To find which of 10 films that contain tellurium has an ionisation energy within 0.040 eV of 5.401 eV, I calculated the candidates in turn with PBE+D3(BJ), using GPAW. The atomic positions and cells were taken from a prior PBE relaxation. Earlier calculations give the band gap for each candidate, as follows:

```
candidate         crystal structure    film  band gap (eV)
MgTe(10-10)                wurtzite   4.0 Å          2.857
ZnTe(110)               zinc blende   6.6 Å          1.704
Hg3TeSe2(010)                  Imm2  13.6 Å          0.253
MgCd2Te3(11-20)                P3m1   9.3 Å          1.740
CdSnTe3(11-20)                  R3m   8.8 Å          0.751
Cd3TeSeS(11-20)                P3m1   6.6 Å          1.546
BiSb3Te3Se3(010)                 Cm   4.2 Å          1.523
ZnCdTe2(11-20)                 P3m1   9.0 Å          1.708
Sb4Te3Se3(010)                 C2/m   4.2 Å          1.497
ZnBeTeS(11-20)                  R3m   3.9 Å          3.271
```

I chose with one rule in mind: for films that contain tellurium, earlier results show the band gap and the ionisation energy mostly rise together, so a larger band gap points to a higher ionisation energy. First up was Sb4Te3Se3(010), at 4.860 eV. As the last result was too low, the search moved to a larger band gap and took MgTe(10-10) (2.857 eV), giving 5.818 eV. That was too high. I tried MgCd2Te3(11-20) next, with a band gap of 1.740 eV, which is smaller, and found 5.482 eV. A linear estimate from the two latest results gives a band gap near 1.471 eV. I picked BiSb3Te3Se3(010), whose band gap of 1.523 eV is closest, and found 4.687 eV. A straight line through the last two results puts the target at a band gap of about 1.718 eV. Of the crystals left, ZnCdTe2(11-20) comes nearest (1.708 eV), and it gave 5.417 eV. That makes this the crystal I was after, matching 5.401 eV closely enough.